Screening crystals that contain oxygen by density

Which of 13 crystals that contain oxygen has a density of 5.15 g/cm³, within 0.30 g/cm³? The density is calculated with PBE in the unnamed plane-wave code, one candidate at a time.

The table lists the known mean atomic mass for each candidate.

\begin{tabular}{lrr}
\hline
candidate & structure & mean atomic mass (u) \\
\hline
TeO & zinc blende & 71.8 \\
Hf5PbO2 & Cmmm & 141.5 \\
Zn2GaO2 & P4/mmm & 46.5 \\
Hf2O3 & Pc & 81.0 \\
CuCrO2 & chalcopyrite & 36.9 \\
Zn2BeO3 & P4/mmm & 31.3 \\
In6O & P-62m & 100.7 \\
ZnSnO2 & P4/mmm & 54.0 \\
SnTeO3 & R3c & 58.9 \\
NiO & I4/mmm & 37.3 \\
SiGeO4 & P4\_2/mnm & 27.5 \\
SbTe2O3 & I4/mmm & 70.8 \\
B3O2 & Cm & 12.9 \\
\hline
\end{tabular}

The choice is guided by earlier results for crystals that contain oxygen: where the mean atomic mass is higher, the density is mostly higher as well.

The first candidate is SiGeO4, with a density of 2.31 g/cm³.

Too low. Next comes SbTe2O3, with a higher mean atomic mass of 70.8 u. Result: 6.77 g/cm³.

A straight line through the last two results puts the target at a mean atomic mass of about 55.1 u. ZnSnO2 comes nearest among those left, at 54.0 u, and gives 6.30 g/cm³.

Above the target. CuCrO2 has a lower mean atomic mass, 36.9 u, and gives 5.14 g/cm³.

A match. Search finished after four runs.